Target: a minimum direct gap of 5.382 eV (within 0.010 eV) for Si2N2O (Cmc2_1). The biaxial strain in the (001) plane is varied and each setting is calculated with rSCAN in GPAW. Structures used here come from an earlier relaxation with PBE. The entries for this crystal cover -0.5, 0, +0.5 and +1 % and no other settings.

First run: 0 %, giving 5.451 eV. Too high so far. A second run at +0.5 % fixes the direction and gives 5.378 eV. The result lies within the tolerance, and the search stops here. Exactly 5.382 eV would lie at about +0.473 %, interpolated between the runs.